We sought the thickness of a film with (010) faces at which the density of states near the Fermi level of Ta2VCN2 (Amm2) reached 0.774 states/eV per atom to within 0.010 states/eV per atom, using PBE calculations in CP2K. The available runs covered 4.5, 9, 13.6 and 18.1 Å and no other settings.

A first run at 13.6 Å gave 0.585 states/eV per atom.

As the value was too low and the direction unclear, we made a second run at 18.1 Å. The result was 0.504 states/eV per atom.

The last step went the wrong way, so the next run was at 9 Å, on the other side. It gave 0.779 states/eV per atom.

The value was within the tolerance, which ended the search.